# Pressure and the lattice parameter c of TiB2 (P6/mmm)

Search for the pressure that brings the lattice parameter c of TiB2 (P6/mmm) to 3.2121 Å, within 0.0020 Å. The values are calculated with MS2 in VASP 6.6.1. Runs can be made only at 0, 2.5, 5 and 7.5 GPa. Settings in between cannot be run.

The first run is at 0 GPa. It gives 3.2403 Å. Because pressure usually shortens the lattice parameters and the current value is too high, the next setting to try is 2.5 GPa. This yields 3.2264 Å. Draw a straight line through the last two results. It meets the target at roughly 5.1 GPa. Next run: 5 GPa, giving 3.2133 Å. The tolerance is met. The search stops here.

The table lists all runs described above, in the order they were made.

| pressure (GPa) | c (Å) |
|---|---|
| 0 | 3.2403 |
| 2.5 | 3.2264 |
| 5 | 3.2133 |